### Finding the biaxial strain in the (10-10) plane that gives In2CuAuSn4 (P-3m1) a chosen volume per atom

We want to find the biaxial strain in the (10-10) plane at which In2CuAuSn4 (P-3m1) has a volume per atom of 26.11 Å³, with a tolerance of 0.03 Å³. To do this, we run PET-OMat-S calculations in UPET at several settings. Keep in mind that the search is limited to the settings -2.4, -1.6, -0.8 and 0 %, because runs can only be carried out at these.

At 0 %, the starting point, the calculation yields 26.48 Å³. The result so far is too high. Since stretching a crystal usually gives it more volume, the next setting should lie on the side that corrects this, so we ran -1.6 %, which gave 26.12 Å³. The result at -1.6 %, 26.12 Å³, is within the tolerance, so we stop here.